This problem asks for the strain along [001] under uniaxial stress that brings the minimum optical phonon frequency of LaC2 (I4/mmm) to 286.83 cm⁻¹, within 0.70 cm⁻¹. Each run is a PBEsol calculation in VASP 6.6.1. Calculations can be carried out only at the following settings: -0.8, 0, +0.8 and +1.6 %.

The search begins at 0 %, where the result is 288.90 cm⁻¹. The value is too high, and with only one run the direction is undetermined. The second run, at +0.8 %, gives 291.71 cm⁻¹. A linear estimate from the last two results places the target at about -0.59 %. The closest setting available, -0.8 %, gives 285.65 cm⁻¹. Neither -0.8 % nor 0 % gives a result within the tolerance, although the target of 286.83 cm⁻¹ lies between them and they are neighbours among the available settings. The nearer one is -0.8 %, with 285.65 cm⁻¹. By linear interpolation, the target would be reached at about -0.51 %.